Selection by density of states near the Fermi level among crystals that contain nitrogen

Target: a density of states near the Fermi level of 0.178 states/eV per atom within 0.020 states/eV per atom, among 8 crystals that contain nitrogen. Each candidate is calculated in turn with r2SCAN+D3(BJ) in the unnamed plane-wave code. Structures had been relaxed with PBEsol before these calculations. Already known for all candidates is the mean atomic mass:

| candidate | mean atomic mass (u) |
|---|---|
| Al3AsN2 (P3m1) | 30.65 |
| ZrTi3N4 (C2/m) | 36.36 |
| Al3SbN2 (P3m1) | 38.45 |
| TaNbCN (P3m1) | 74.97 |
| SrCu2N2 (P2/m) | 48.55 |
| TaRuCN (P3m1) | 77.01 |
| VNF (Cmmm) | 27.98 |
| Al3PN2 (P3m1) | 23.32 |

For crystals that contain nitrogen, earlier results link a higher mean atomic mass mostly to a higher density of states near the Fermi level. The search uses this to choose candidates. SrCu2N2 comes first and gives 0.629 states/eV per atom. Too high. Next is VNF, whose mean atomic mass is lower at 27.98 u, giving 0.132 states/eV per atom. A straight line through the last two points calls for a mean atomic mass of about 29.88 u. Al3AsN2, whose mean atomic mass is 30.65 u, comes nearest and gives 0.174 states/eV per atom. This crystal meets the target 0.178 states/eV per atom within the tolerance and ends the search after three runs.